The question to be answered is which of 10 crystals of two elements has a band gap of 1.19 eV, within 0.20 eV. The band gap is calculated for one candidate at a time with revPBE+D3 in GPAW 26.7.0.

Earlier calculations give the volume per atom of the candidates, which is tabulated below.

| candidate | structure | volume per atom (Å³) |
|---|---|---|
| BAs | wurtzite | 13.8 |
| Lu2O3 | P-3m1 | 13.0 |
| InN | wurtzite | 15.7 |
| BP | zinc blende | 11.6 |
| ZnS | wurtzite | 19.2 |
| AlN | wurtzite | 10.5 |
| AlAs | wurtzite | 23.1 |
| KNa | CsCl type | 55.2 |
| GaN | wurtzite | 12.0 |
| InAs | wurtzite | 28.7 |

Earlier results for crystals of two elements show a tendency for a larger volume per atom to go with a smaller band gap, and this tendency guides the search.

The search is begun with GaN, for which 1.71 eV is obtained. The value lies above the target. A candidate with a larger volume per atom is therefore needed, and InN, with 15.7 Å³, is calculated, giving 0.00 eV. A straight-line estimate gives a volume per atom of approximately 13.1 Å³ for the target. Of the candidates left, Lu2O3 lies nearest, at 13.0 Å³, and a value of 3.80 eV is found. Drawing a straight line through the two most recent results places the target near a volume per atom of 14.9 Å³. The candidate closest to this is BAs (13.8 Å³), which yields 1.17 eV. The crystal sought has thus been found, after four runs.